**Which thickness of a film with (101) faces brings Hf2Ge (I4/mcm) to the target density of states near the Fermi level?**

Using PBEsol in PySCF, we look for the thickness of a film with (101) faces at which Hf2Ge (I4/mcm) has a density of states near the Fermi level of 0.63 states/eV per atom, give or take 0.02 states/eV per atom. Before these calculations, all structures were relaxed with r2SCAN. Calculations are only available at the following settings: 4.1, 6.1, 8.2 and 10.2 Å.

We start at 4.1 Å, which gives 1.01 states/eV per atom. A first run at the outermost setting gave a value that was too high. The only way to go from there is toward the other end, so we tried 6.1 Å next and got 0.87 states/eV per atom. The last step helped but did not go far enough, so we move on to 8.2 Å. The result there is 0.68 states/eV per atom. We are getting closer but have not reached the target yet, so we continue to 10.2 Å, which gives 0.62 states/eV per atom. That is within the tolerance, so the search stops here.